Exercise: which of 9 films that contain arsenic has a work function of 2.3 eV, within 0.1 eV? The work function is calculated with PBE in GPAW, one candidate at a time.

We already know the mean nearest-neighbour distance of every candidate from earlier calculations. The values are as follows.

| candidate | crystal structure | film | mean nearest-neighbour distance (Å) |
|---|---|---|---|
| CaV2As2(11-20) | P-3m1 | 7.9 Å | 2.4998 |
| Na4PdPtAs4(100) | C2/m | 13.6 Å | 2.7239 |
| ZnSiAsP(11-20) | R3m | 9.7 Å | 2.3314 |
| NbMnAs2(10-10) | P-3m1 | 9.3 Å | 2.5053 |
| NbSiAs(100) | P4/nmm | 7.0 Å | 2.5787 |
| Ni3As4P2(111) | – | 10 Å, P at the surface | 2.4894 |
| Al3SbAs2(010) | Imm2 | 6.3 Å | 2.5109 |
| Hf3As2S3(10-10) | P-62m | 18.6 Å | 2.5271 |
| NbVAs4(010) | Cm | 6.7 Å | 2.5182 |

Among films that contain arsenic, a larger mean nearest-neighbour distance mostly goes with a smaller work function. This is known from earlier results, and it guides our choice.

First we calculate ZnSiAsP(11-20). This gives 4.9 eV. We are too high. A crystal with a larger mean nearest-neighbour distance should help. NbSiAs(100) has 2.5787 Å and gives 4.4 eV. This is too high. So we pick a crystal with a larger mean nearest-neighbour distance: Na4PdPtAs4(100), with 2.7239 Å. It gives 2.3 eV. This crystal is the one we were looking for.